Which of 11 crystals of 5 elements has an effective electron mass of 2.1 mₑ, to within 0.1 mₑ? We calculate the effective electron mass one candidate at a time with LDA in VASP 6.6.1.

Earlier calculations give the band gap for every candidate, as listed here.

| candidate | band gap (eV) |
|---|---|
| KNaTaNbO6 (R3) | 2.182 |
| Na6Cr2BrClO8 (P4mm) | 2.679 |
| Y3AlGaIn3N8 (Cm) | 1.188 |
| KCaHfNbO6 (F-43m) | 2.453 |
| BaSrHfSnO6 (P4mm) | 2.816 |
| Sr3ZrHfTiO9 (Amm2) | 2.556 |
| Cs2Hg2Sb2Se3S3 (Cm) | 0.911 |
| LiAlH2CO5 (Imma) | 5.140 |
| ScAlGa2In2N6 (P1) | 1.952 |
| Ba3TaGa3Si2O14 (P321) | 3.916 |
| ZnCd3TeSe2S (Cm) | 0.500 |

Earlier work on crystals of 5 elements shows that their effective electron masses mostly grow with their band gaps, so the band gap of a candidate is a fair guide to its effective electron mass.

For ZnCd3TeSe2S, the first candidate, the effective electron mass is 0.1 mₑ.

That falls short. A crystal with a larger band gap is next, namely Ba3TaGa3Si2O14 at 3.916 eV, giving 0.6 mₑ.

The result is below the target. Next is LiAlH2CO5, with a larger band gap of 5.140 eV, which gives 2.1 mₑ.

So this is the crystal that matches the target of 2.1 mₑ, and the search ends.